Searching crystals of three elements for a chosen mean nearest-neighbour distance

There are 12 crystals of three elements to choose from. We want one whose mean nearest-neighbour distance is 2.258 Å, to within 0.040 Å. The mean nearest-neighbour distance is calculated for each candidate in turn, with SIESTA at the PBE level.

Each candidate comes with a known mean atomic mass, shown here.

| candidate | structure | mean atomic mass (u) |
|---|---|---|
| GaCuSe2 | I-42d | 73 |
| MnFe3Co2 | P-3m1 | 57 |
| Cd4Te3S | P-43m | 108 |
| Si3SnO8 | Fmm2 | 28 |
| Hf3W4Si5 | Cm | 118 |
| NiCu2Sn | F-43m | 76 |
| CuPtIr | P3m1 | 150 |
| Si2GeN4 | Pm | 26 |
| CaMgF4 | P4/mmm | 23 |
| Cu2PtRh | I4/mmm | 106 |
| V2ZnAl | P4/mmm | 49 |
| KMnSb | P4/nmm | 72 |

The choice is guided by earlier results for crystals of three elements. They show that a higher mean atomic mass mostly comes with a larger mean nearest-neighbour distance.

1. For Cu2PtRh, the first candidate, we get 2.653 Å.
2. Too high. We move to a lower mean atomic mass and try KMnSb (72 u). The result is 3.022 Å.
3. The rule of thumb fails for KMnSb. Its result moved away from the target, so the mean atomic mass is not the whole story. Since the value is too high, we look for a lower mean atomic mass. CaMgF4 has 23 u. It gives 2.257 Å.

This is the crystal the search was after. It took three runs to find it.